Biaxial strain in the (10-10) plane as a means to set the in-plane stress of Bi4P2Te5Se (P3m1)

For Bi4P2Te5Se (P3m1), the in-plane stress is to reach -0.9 GPa, within 0.2 GPa. The biaxial strain in the (10-10) plane needed for this is found with PBEsol calculations in VASP 6.6.1. Runs are available only at -2, -1, +1 and +2 %.

The first run, at +2 %, gives 1.4 GPa. The result so far is too high. Since more stretching needs more tensile stress, the next setting is -1 %. It gives -0.8 GPa. The result is close enough to the target. The search took two runs.